Finding the biaxial strain in the (0001) plane that gives AlGa3In2As6 (P3m1) a chosen band gap

Using PBE0 in VASP 6.6.1, I searched for the biaxial strain in the (0001) plane at which AlGa3In2As6 (P3m1) has a band gap of 1.457 eV, within 0.004 eV. All calculations start from structures that I relaxed earlier with PBEsol. I can only run the calculation at the following settings: -0.5, 0, +0.5 and +1 %.

The first run, at 0 %, gives 1.487 eV. That is too high, and one run does not show which way to go, so I made a second run at −0.5 %. It gives 1.517 eV. A straight line through the last two runs reaches the target at about +0.50 %. The nearest setting available is +0.5 %, which gives 1.458 eV. This is within the tolerance, so I ended the search here.